### A worked example: screening crystals of space group Cmmm by net spin moment per atom

The task is to pick, from 9 crystals of space group Cmmm, a crystal whose net spin moment per atom is 1.16 μB, give or take 0.08 μB. Each candidate is calculated in turn with r2SCAN, using VASP 6.6.1. These calculations did not relax the structures themselves. The structures had already been relaxed with PBE. Earlier calculations give us the density of states near the Fermi level of every candidate. These values are collected in the following table.

| candidate | DOS within 0.2 eV of the Fermi level (states/eV per atom) |
|---|---|
| MnFe6Pt | 0.560 |
| Fe5Pt2Ru | 0.966 |
| TiTaO4 | 0.467 |
| Al2CoCuRu2 | 0.705 |
| TaNiO4 | 0.265 |
| VMnO4 | 0.275 |
| Co2PdPt | 0.826 |
| CoRu | 0.988 |
| Fe5Pt2Os | 1.081 |

When we choose among the candidates, a pattern from earlier results helps. In crystals of space group Cmmm, those with a higher density of states near the Fermi level mostly also have a larger net spin moment per atom.

To begin, we calculate VMnO4 and obtain a net spin moment per atom of 0.67 μB. Too low, so next comes TiTaO4 with a higher density of states near the Fermi level of 0.467 states/eV per atom, giving 0.13 μB. Here the rule of thumb fails: TiTaO4 takes us away from the target. The density of states near the Fermi level is a useful guide, but not the only thing that counts. We go on to the next step. Since the value is too low, a crystal with a higher density of states near the Fermi level is chosen next. This is Co2PdPt, with 0.826 states/eV per atom, and it gives 1.21 μB. This lies close enough to 1.16 μB, so the search ends with this crystal after three runs.